The question here is at which thickness of a film with (10-10) faces the band gap of InSb (wurtzite) reaches 0.72 eV, within 0.04 eV. We answer it with PBE calculations in GPAW. You can choose from 4, 8.1, 12.1 and 16.2 Å. Other settings cannot be run.

To begin, we calculate at 16.2 Å. The result is 0.31 eV. With the first run at the end of the range already too low, every remaining candidate lies on one side. The workflow picks 12.1 Å and obtains 0.50 eV. We keep going the same way, now to 8.1 Å, since the last step did not reach the target. The result is 0.72 eV. The result falls within the tolerance, which completes the search.